How to screen crystals that contain zirconium for a target density of states near the Fermi level

This search goes through 9 crystals that contain zirconium to find one with a density of states near the Fermi level of 0.967 states/eV per atom, within 0.020 states/eV per atom. The density of states near the Fermi level is calculated with WC in GPAW 26.7.0, one candidate at a time. One detail to keep in mind is that the crystal structures were relaxed with PBE before these calculations were made.

The mean atomic mass of each candidate is already known, as listed in the table below.

| candidate | mean atomic mass (u) |
|---|---|
| ZrTa2C3 (P-3m1) | 81.5 |
| ZrHfN2 (P4/mmm) | 74.4 |
| Zr2InNi2 (P4/mbm) | 82.9 |
| ZrTiW2Si4 (Pm) | 77.4 |
| Sr2Zr2GaIr4 (C2/m) | 132.9 |
| CaMgZr2P4 (P4/mmm) | 46.3 |
| Zr2FeB2 (P4/mbm) | 52.0 |
| Zr2CuOs (P4/mmm) | 109.1 |
| ZrIr2 (cubic Laves) | 158.6 |

Earlier results for crystals that contain zirconium show that those with a higher mean atomic mass mostly have a higher density of states near the Fermi level. We can use this to guide the choice. To start, we calculate CaMgZr2P4 and obtain 0.270 states/eV per atom. This is too low, so a crystal with a higher mean atomic mass is taken next: Sr2Zr2GaIr4, with 132.9 u. It gives 0.587 states/eV per atom. That falls short, so the next candidate is ZrIr2, with a higher mean atomic mass of 158.6 u. Its result is 0.965 states/eV per atom. This crystal matches the target, which ends the search after three runs.